Picking a crystal with a given c-axis Drude plasma energy from crystals that contain palladium

Which of these 11 crystals that contain palladium reaches a c-axis Drude plasma energy of 6.1 eV (within 0.2 eV)? We check one candidate after another with r2SCAN calculations in the unnamed plane-wave code. Earlier calculations give the Fermi velocity for each candidate:

| candidate | mean Fermi velocity (×10⁵ m/s) |
|---|---|
| InCuPd2 (I4/mmm) | 10.69 |
| Au3Pd (I4/mmm) | 9.88 |
| InPd (WC type) | 8.13 |
| NbPd3 (I4/mmm) | 4.76 |
| CuPd2Sb (P3m1) | 5.44 |
| InAuPd2 (P4/mmm) | 6.42 |
| Ag3Pd (I4/mmm) | 11.08 |
| AgPdSn2 (P-3m1) | 10.18 |
| PdPtSn2 (P-3m1) | 9.24 |
| ZnPd (P4/mmm) | 11.18 |
| Pd2W (I4/mmm) | 1.98 |

The choice is guided by a trend seen in earlier results for crystals that contain palladium: the ones with a higher Fermi velocity mostly have a higher c-axis Drude plasma energy.

1. Starting with NbPd3, we get 3.7 eV.
2. That is too low, so we pick a crystal with a higher Fermi velocity next: InPd, whose Fermi velocity is 8.13 ×10⁵ m/s. It gives 8.3 eV.
3. A straight line through the last two results puts the target at a Fermi velocity of about 6.52 ×10⁵ m/s. Of the candidates left, InAuPd2 comes nearest (6.42 ×10⁵ m/s), and it gives 4.6 eV.

We stopped here without a match. Going by the results so far and the rule we searched with, the crystal we want should have a Fermi velocity between 6.42 ×10⁵ m/s and 8.13 ×10⁵ m/s, but none of the untried candidates falls in that range. The closest we got was InAuPd2, at 4.6 eV.